The search covers 13 crystals of space group R3m. The goal is a volume per atom within 0.800 Å³ of 31.138 Å³, computed with SevenNet-0 in SevenNet 0.13.0 for one candidate after another. The candidates and their known mean atomic masses:

```
candidate  mean atomic mass (u)
Al5SbP2N2                  34.7
CsRbCl2O6                  38.5
GaIn4AsP4                  72.8
Ga6BiPO14                  40.1
Zn3GaInO6                  43.3
Ta3AlRu8                  114.9
Al3Ga2As5                  59.5
BaZrO2F2                   49.8
Al3Ga2Sb5                  82.9
ZnPbTeSe                  119.8
YAl2Ga2N5                  35.2
MgZnCd2S4                  55.3
Zn2Cd3Se5                  86.3
```

The choice follows a trend from earlier results for crystals of space group R3m: where the mean atomic mass is higher, the volume per atom is mostly larger as well.

Zn3GaInO6 is calculated first and gives 12.293 Å³. The result lies below the target. A crystal with a higher mean atomic mass comes next, Ta3AlRu8 (114.9 u), and gives 15.465 Å³. The value is too low. Moving to a higher mean atomic mass, we take ZnPbTeSe, whose mean atomic mass is 119.8 u, and obtain 34.067 Å³. The search ends without a match. Based on the results so far and the rule guiding the search, the wanted crystal should have a mean atomic mass between 114.9 u and 119.8 u, but none of the untried candidates falls in that range. The closest result was that of ZnPbTeSe, at 34.067 Å³.